Which of 11 point defects in crystals that contain bromine has a change in volume per atom of 2.308 %, within 0.100 %? I calculate the change in volume per atom candidate by candidate with PBE+D3(BJ) in VASP. The table below lists the distance to the site's neighbours of each candidate, taken from earlier calculations.

| candidate | crystal structure | defect | mean distance to neighbours (Å) |
|---|---|---|---|
| VInP2Br2 | P-6m2 | 12.5% Si | 2.455 |
| Ru2Br5Cl | Amm2 | 20% S | 2.201 |
| Ta2PdBr3N3 | Cm | Te-doped, cell of 27 atoms | 2.849 |
| TiBr4 | C2/c | 12.5% S | 2.186 |
| IrRuBr6 | P-31m | S-doped, cell of 24 atoms | 2.233 |
| BiSBr | Pnma | Sn-doped, cell of 24 atoms | 2.747 |
| Cu2BrCl | P4_2cm | Ag-doped, cell of 32 atoms | 2.477 |
| AuBr | P4_2/ncm | Se-doped, +1.2% biaxial strain in the (001) plane, cell of 32 atoms | 2.395 |
| LaBr2 | P6_3/mmc | Sr-doped, cell of 24 atoms | 3.040 |
| LuScBr2O2 | P4mm | Te-doped, cell of 24 atoms | 3.374 |
| BiSbBr6 | R3 | Pb-doped, cell of 32 atoms | 3.024 |

Earlier results for point defects in crystals that contain bromine show that those with a larger distance to the site's neighbours mostly have a larger change in volume per atom. I use this to guide the choice of the next candidate. The first candidate is VInP2Br2 with 12.5% Si, which gives -0.094 %. Since the result falls short of the target, I choose Sr-doped LaBr2, with a larger distance to the site's neighbours of 3.040 Å. It yields 0.994 %. The last value is too low. I continue with Te-doped LuScBr2O2, whose distance to the site's neighbours of 3.374 Å is larger, and get 2.342 %. The result is close enough to 2.308 %, so this crystal is my answer.